# Which strain along [11-20] under uniaxial stress gives VSiC2 (P3m1) the wanted volume per atom

Using r2SCAN in the unnamed code, I searched for the strain along [11-20] under uniaxial stress at which VSiC2 (P3m1) has a volume per atom of 10.87 Å³, to within 0.01 Å³. The available runs cover -1, -0.5, 0, +0.5 and +1 % and nothing in between.

The run at 0 % comes out at 10.90 Å³. With the value too high, I used what is known from physics: stretching a crystal usually gives it more volume. That pointed me to -1 %, and the run gave 10.84 Å³. By a linear estimate from the last two runs, the target lies near -0.50 %. I run the closest available setting, -0.5 %, and get 10.87 Å³. That is close enough, so no further runs were needed.